For MgZn4S5 (R3m), which biaxial strain in the (0001) plane gives a mean nearest-neighbour distance of 2.3557 Å, within 0.0010 Å? I find out by running r2SCAN calculations in the unnamed code. You can choose among -1.5, 0, +1.5 and +3 %, since these are the settings at which runs can be done.

The first calculation is at -1.5 %. It gives 2.3331 Å. The value so far is too low. Since stretching a crystal usually moves its atoms apart, I know which side to search on, and I try 0 % next. It gives 2.3424 Å. A straight line through the last two runs reaches the target at about +2.1 %. The nearest setting available is +1.5 %, and it gives 2.3497 Å. By a straight line through the two most recent points, the target lies at about +2.7 %. At +3 %, the closest setting I can use, I get 2.3558 Å. The result lies within the tolerance, so I am done after four runs.